# Crystals of three elements: looking for a suitable shear modulus

To find a crystal with a shear modulus of 24.9 GPa (within 3.0 GPa) among 13 crystals of three elements, I ran PET-MAD-S 1.6 calculations in UPET, one candidate after another.

The candidates' mean nearest-neighbour distances, from calculations done earlier, are set out in this table:

| candidate | structure | mean nearest-neighbour distance (Å) |
|---|---|---|
| In2AsP | R3m | 2.578 |
| TaNb6C7 | P-6m2 | 2.269 |
| LiAg5Sn2 | Pm | 2.921 |
| Ga5As4P | R3m | 2.425 |
| TaNb3N4 | Cmmm | 2.191 |
| ZnAl4Cu | I422 | 2.543 |
| LuY3N4 | Pm-3m | 2.433 |
| V2SiC | R-3m | 2.160 |
| Al4As3P | Pmm2 | 2.421 |
| Al3GaF12 | Im-3m | 1.799 |
| YGa2N3 | Cm | 1.991 |
| TiVZn6 | P4/mmm | 2.683 |
| Ta5NbN3 | Cm | 2.151 |

For crystals of three elements, previous results suggest that where the mean nearest-neighbour distance is larger, the shear modulus is mostly lower. I let that guide the search. V2SiC was calculated first and gave a shear modulus of 106.0 GPa. With the result too high, I turned to LiAg5Sn2, which has a larger mean nearest-neighbour distance (2.921 Å), and obtained 22.9 GPa. This crystal fits the target, so no further candidates needed checking.